I want to find which of the 8 films with (100) faces reaches an ionisation energy of 7.35 eV, within 0.04 eV. To answer this I calculate one candidate at a time with AM05 in SIESTA 5.4.2. All structures used here had already been relaxed with r2SCAN.

I collected the band gap of the candidates from earlier calculations in the following table.

```
candidate,crystal structure,film,band gap (eV)
BaZn2P2(100),I4/mmm,7.9 Å,0.3
In2CuAsSe2(100),I-4m2,4.2 Å,0.6
YAl2N3(100),P2_1/m,11.1 Å,0.1
GaIn2Sb3(100),Imm2,4.5 Å,1.2
Si3Sn(100),C2/m,"9.9 Å, H-capped",1.0
GeSnO4(100),I-4m2,3.9 Å,2.3
Sc3InN4(100),I4/mmm,4.5 Å,1.4
Al4GaSb5(100),Imm2,8.7 Å,0.8
```

For films with (100) faces, earlier results link a larger band gap to a higher ionisation energy in most cases. That guided which candidate I took.

1. First run: Sc3InN4(100), giving 3.67 eV.
2. Since the result is below the target, I picked a crystal with a larger band gap: GeSnO4(100), at 2.3 eV. It gives 7.37 eV.

This crystal meets the criterion, so I stopped after two runs.